## Searching crystals of space group R-3m that contain oxygen for a target elastic constant C11

There are 11 crystals of space group R-3m that contain oxygen to choose from. We want an elastic constant C11 of 169.16 GPa, with a tolerance of 9.00 GPa. The chgnet package computes one candidate at a time with CHGNet 0.3.0.

Earlier calculations give the volume per atom of each candidate. The table lists these values.

| candidate | volume per atom (Å³) |
|---|---|
| CdNiO2 | 11.49 |
| TiVO4 | 9.34 |
| RbKPt2O3 | 30.05 |
| HfVO4 | 10.06 |
| TiTaO4 | 10.02 |
| Li4Co3RuO8 | 8.61 |
| Ni3Cu2SbO8 | 10.87 |
| HfGeO4 | 10.20 |
| CoCu3Pd4O8 | 11.37 |
| Mn3Co2O5 | 10.72 |
| Co3CuPd4O8 | 10.94 |

For crystals of space group R-3m that contain oxygen, volumes per atom and elastic constants C11 mostly move in opposite directions in earlier results. So a larger volume per atom points to a lower elastic constant C11. The choice follows this rule.

RbKPt2O3 is calculated first. Its elastic constant C11 is 80.95 GPa. This is too low. So a crystal with a smaller volume per atom comes next. That is CdNiO2, with a volume per atom of 11.49 Å³. It gives 150.19 GPa. The value is too low. We choose HfGeO4, whose volume per atom is smaller, at 10.20 Å³. It returns 371.43 GPa. The linear estimate from the last two results is a volume per atom of about 11.38 Å³. The closest remaining candidate is CoCu3Pd4O8, with 11.37 Å³. Its result is 153.11 GPa. The result lies below the target. So we move to a smaller volume per atom. Mn3Co2O5, with 10.72 Å³, gives 165.00 GPa. This crystal is the one we were looking for. The search ends.